We look for a crystal among 14 crystals that contain zinc with a band gap of 1.798 eV. A result within 0.100 eV counts. Each candidate is calculated on its own with TASK in GPAW. The crystal structures were relaxed with r2SCAN before these calculations. Below is the known mean atomic mass for each candidate.

```
candidate   structure  mean atomic mass (u)
MgZn2Se2S        Imm2                    58
Zn5CdTe5S        P3m1                    92
Zn3CdS4          Pmm2                    55
ZnGeO3            R-3                    37
Zn5HgTe5S        P3m1                   100
Mg3ZnGe2O8       R-3m                    29
ZnS            P6_3mc                    49
ZnCd4Se2S3       Imm2                    77
Zn3BeSe4        P-43m                    65
Zn2TeSe          P3m1                    84
ZnGeAs2          Aem2                    72
MgZnO2           Pmmn                    30
Zn2CdTeSe2       P3m1                    88
ZnSe         P4_2/mnm                    72
```

Among crystals that contain zinc, a higher mean atomic mass mostly goes with a smaller band gap. This is known from earlier results. It guided my choice.

Our first candidate is ZnS, with a calculated band gap of 3.840 eV.

Since the result is too high, we look for a higher mean atomic mass. Zn2TeSe has 84 u. Its result is 1.837 eV.

This result is within the tolerance, so the search is over. This is the crystal we wanted.